**Selecting among crystals of three elements by formation energy**

Which of the 10 crystals of three elements has a formation energy of -1.1993 eV/atom? A result within 0.0500 eV/atom is accepted, and the formation energy is obtained for each candidate separately from PBE calculations in Quantum ESPRESSO.

Earlier calculations give the mean nearest-neighbour distance of the candidates, which is tabulated below.

```
candidate	mean nearest-neighbour distance (Å)
NbAlRu2 (Heusler)	2.68
ZrVN2 (P-6m2)	2.15
CoNi3Si8 (R-3m)	2.32
Zr2NbN3 (Immm)	2.26
SiGe2Pb3 (P3m1)	2.75
ZrCdN2 (R-3m)	2.30
Ta2Zn2O7 (C2/m)	1.89
GeSn2Te3 (P-3m1)	3.11
LiNi6P4 (P-6m2)	2.29
Ti2CN (R-3m)	2.14
```

Earlier results for crystals of three elements show that those with a larger mean nearest-neighbour distance mostly have a higher formation energy. This is used to guide the choice of the next candidate. For NbAlRu2, taken first, the formation energy comes out as -0.6473 eV/atom. Since the result exceeds the target, the next candidate should have a smaller mean nearest-neighbour distance. CoNi3Si8 is chosen (2.32 Å), and -0.3867 eV/atom is obtained. The rule of thumb is not followed by CoNi3Si8, whose result lies further from the target. Factors other than the mean nearest-neighbour distance must therefore play a part, and the search is continued. A value above the target calls for a crystal with a smaller mean nearest-neighbour distance. The choice falls on Ta2Zn2O7 (1.89 Å), which yields -2.2528 eV/atom. From a linear estimate based on the last two results, the target should be met at a mean nearest-neighbour distance near 2.13 Å. The closest candidate left is Ti2CN, with 2.14 Å, for which -1.3524 eV/atom is obtained. If the last two results are joined by a straight line, the target corresponds to a mean nearest-neighbour distance of roughly 2.18 Å. Among those not yet calculated, ZrVN2 (2.15 Å) is nearest, and the result is -1.2220 eV/atom. The crystal sought has thus been found, after five runs.